Finding the pressure for a target lattice thermal conductivity at 300 K in KNbO3 (R3m)

For KNbO3 (R3m), the pressure is varied until the lattice thermal conductivity at 300 K reaches 8.2 W/(m K), within 0.1 W/(m K). Each value comes from PBEsol in VASP. Only the settings 0, 2, 4 and 6 GPa are available for runs.

At 2 GPa, the calculation gives 8.8 W/(m K).
The value is too high. With a single point the direction is unclear, so we try 6 GPa, which gives 10.0 W/(m K).
A straight line through the two latest runs hits the target near 0.0 GPa, so the next run is at 0 GPa. It gives 8.2 W/(m K).
This is within the tolerance, so the search ends.